The pressure is varied until the density of ZrTiO4 (I4_1md) equals 5.16 g/cm³ to within 0.01 g/cm³. Each run is a calculation with PET-OMAD-S+D3(BJ) in UPET. Calculations are available only at the following settings: 0, 3, 6, 9 and 12 GPa.

Starting at 0 GPa, the value obtained is 4.96 g/cm³. With the value too low, the relation that pressure raises the density determines the side on which to continue. The run at 3 GPa returns 5.03 g/cm³. The straight line through the two latest results crosses the target at about 8.6 GPa. Accordingly, the next run is made at 9 GPa, the closest available setting. It gives 5.16 g/cm³. The deviation from 5.16 g/cm³ is within the tolerance. The search is therefore complete after three runs.